We have 9 crystals of three elements. We look for one with an elastic constant C11 of 327 GPa, within 9 GPa. Each candidate is calculated separately with MACE-MPA-0, using MACE 0.3.16. From earlier calculations, each candidate has a known volume per atom. The table gives them.

| candidate | volume per atom (Å³) |
|---|---|
| AgAu2Sn3 (P-6m2) | 23.95 |
| Sc4AlN5 (R-3m) | 10.90 |
| Al5P3N2 (R3m) | 16.43 |
| Co2CuRu (P-6m2) | 12.07 |
| Zr2Co3Ni (R-3m) | 13.86 |
| Y2CuO4 (I4/mmm) | 12.74 |
| Ni2PdPt (P4/mmm) | 13.32 |
| Ni4Te3Se (P-6m2) | 17.98 |
| ScInN2 (P4/mmm) | 12.25 |

Among crystals of three elements, a larger volume per atom mostly goes with a lower elastic constant C11. This is known from earlier results, and it guides our choice.

1. First we calculate Zr2Co3Ni. This gives 260 GPa.
2. Too low. We move to a smaller volume per atom and choose Sc4AlN5 (10.90 Å³). This gives 424 GPa.
3. Draw a straight line through the last two points. It meets the target near a volume per atom of 12.65 Å³. The closest remaining candidate is Y2CuO4 (12.74 Å³). The result is 274 GPa.
4. A linear estimate from the last two results gives a volume per atom of about 12.09 Å³. Among the crystals left, Co2CuRu is nearest, at 12.07 Å³. There we get 330 GPa.

This matches the target of 327 GPa, so this crystal is the answer.